Question: at which thickness of a film with (100) faces does the ionisation energy of CsNa2BO3 (Pmmn) reach 2.358 eV, within 0.070 eV? Calculations with PBE in SIESTA answer it. Runs are available only at 5.9, 8.8, 11.7 and 14.7 Å.

The first run is at 8.8 Å. It gives 3.608 eV. This is above the target. To find the direction, a second run is made at 5.9 Å. It gives 2.336 eV. That is close enough to 2.358 eV. Search done after two runs.